Problem: determine the biaxial strain in the (001) plane that gives KNiF3 (cubic perovskite) a maximum zone-centre vibration frequency of 493 cm⁻¹ ± 6 cm⁻¹. Method: PBE, as run in the unnamed plane-wave code. The admissible settings are -3, -1.5, 0, +1.5 and +3 %, and no values between them are computed.

We begin at 0 %, which yields 458 cm⁻¹. The value is below the target. Since a single point gives no direction, a second run follows at -1.5 %. It gives 479 cm⁻¹.

A straight line through the last two points puts the target near -2.5 %. We run at -3 %, the nearest available setting, and obtain 510 cm⁻¹. Thus no setting qualifies. The target of 493 cm⁻¹ is bracketed by -3 % and -1.5 %, adjacent in the list of settings, and both fall outside the tolerance. Closest: -1.5 %, with 479 cm⁻¹. Linear interpolation between the two results: about -2.2 %.